Searching point defects in crystals that contain yttrium for a wanted defect formation energy

Among 10 point defects in crystals that contain yttrium, we want one whose defect formation energy is 14.93 eV, within 0.50 eV. The defect formation energy comes from SevenNet-l3i5 calculations in SevenNet 0.13.0, one crystal at a time. Here is the outward shift of the neighbours for each candidate, taken from earlier calculations.

```
candidate  crystal structure                                      defect  mean outward shift of neighbours (Å)
LaYO3                   P3m1  O vacancy (12-fold site), cell of 29 atoms                                 −0.01
YNi2B2C               I4/mmm                 C vacancy, cell of 29 atoms                                  0.04
YScSi2O7                C2/m   O vacancy (site 5 of 5), cell of 43 atoms                                 −0.27
Y3Pd4                    R-3  Pd vacancy (site 1 of 3), cell of 27 atoms                                 −0.03
YSc4InN6                Cmmm   N vacancy (site 1 of 4), cell of 23 atoms                                  0.01
Y2TeO6                   R-3                 Y vacancy, cell of 35 atoms                                  0.19
Y2Ti2O7                Fd-3m                Ti vacancy, cell of 43 atoms                                  0.24
LuYAl2O6                Imm2                Al vacancy, cell of 39 atoms                                  0.12
YAu                CsCl type          Au-on-Y antisite, cell of 32 atoms                                  0.15
La3YO6                  P3m1  La vacancy (site 1 of 3), cell of 39 atoms                                  0.40
```

Which candidate comes next? For point defects in crystals that contain yttrium, earlier results help. A larger outward shift of the neighbours there mostly means a higher defect formation energy.

The first candidate is the Al vacancy in LuYAl2O6. The calculation gives 11.54 eV.

This falls short. We try the Ti vacancy in Y2Ti2O7, with a larger outward shift of the neighbours of 0.24 Å. It gives 14.84 eV.

This is the crystal we were looking for.